YCuO2 (R-3m): adjusting share of Y replaced by In to reach a set lattice parameter a

To find the share of Y replaced by In at which the lattice parameter a of YCuO2 (R-3m) comes to 3.51 Å within 0.01 Å, we ran PBEsol calculations in VASP 6.6.1. Only the settings 0, 33.3, 66.7 and 100 % were available for the runs.

The first run, at 66.7 %, gave 3.38 Å. The value was below the target. Since the direction was not yet known, we tried 33.3 % next and got 3.45 Å. The last two runs, joined by a straight line, pointed to about 5 %. The next run was at 0 %, the nearest available setting, and gave 3.51 Å. This was close enough to 3.51 Å, which ended the search after three runs.